### Screening of crystals that contain scandium for a target volume per atom

This search looked for a crystal among 14 crystals that contain scandium with a volume per atom of 29.2 Å³, within 0.4 Å³. The volume per atom was computed one candidate at a time, with PET-MAD-S 1.6+D3(BJ) in UPET. The following table lists the candidates with their mean atomic mass, which did not need to be calculated.

| candidate | structure | mean atomic mass (u) |
|---|---|---|
| Sc2AlN3 | C2/m | 26 |
| Sc2SeC | P3m1 | 45 |
| Sc2In2N3F3 | C2 | 42 |
| YSc2Al2N5 | R-3m | 30 |
| LuScInN3 | Imm2 | 63 |
| ScInCdO4 | R3m | 48 |
| ScAg2SbS4 | P2/m | 64 |
| ScGaIn2N4 | Cm | 50 |
| CsScTl2F6 | I4/m | 70 |
| YSc2InN4 | C2/m | 44 |
| Sc2InN3 | P-3m1 | 41 |
| MgScSe2I | I-4m2 | 71 |
| Lu2ScInN4 | I-4m2 | 71 |
| YSc2In2N5 | Imm2 | 48 |

Since earlier results for crystals that contain scandium mostly paired a higher mean atomic mass with a larger volume per atom, this was used to decide which candidate to try.

1. The first candidate was YSc2Al2N5, with a calculated volume per atom of 10.6 Å³.
2. The value was too low. The next candidate therefore had a higher mean atomic mass: MgScSe2I, with 71 u, which gave 29.0 Å³.

This crystal was therefore the one sought, found after two runs.